Search for the number of layers that gives SnS2 (P6_3mc) a target minimum direct gap

Target: a minimum direct gap of 1.603 eV for SnS2 (P6_3mc), within 0.020 eV, reached by adjusting the number of layers. Each run is a PBE+D3 calculation in CP2K. Prior to these calculations, all structures had been relaxed with PBE+D3(BJ). Runs are restricted to the settings 1, 2, 3 and 5 layers.

The search begins at 2 layers, which gives 1.686 eV.

This is too high. With one run, the direction is not yet known, so a second run is made at 1 layer, giving 1.848 eV.

Since the last step led away from the target, the search turns back. At 3 layers, the result is 1.595 eV.

With this, the target of 1.603 eV is matched within the tolerance. The search ends here.